Goal: a net spin moment per atom of 1.768 μB for MnFe3CoNi3 (Pmm2), within 0.006 μB, by adjusting the pressure. Calculations: WC, SIESTA. Structure relaxation was done earlier with PBEsol, and I kept those structures here. Runs are possible at 0, 3, 6 and 9 GPa and at no other settings.

At 9 GPa the result is 1.655 μB.

Since the starting setting was already an extreme one and the result was too low, I could only move in one direction. The next run, with 3 GPa, gives 1.736 μB.

A straight line through the last two runs reaches the target at about 0.6 GPa. The nearest setting available is 0 GPa, which gives 1.769 μB.

That is within the tolerance, so the search ends here.

The table below lists every run from this page in the order they were done.

| pressure (GPa) | net moment per atom (μB) |
|---|---|
| 9 | 1.655 |
| 3 | 1.736 |
| 0 | 1.769 |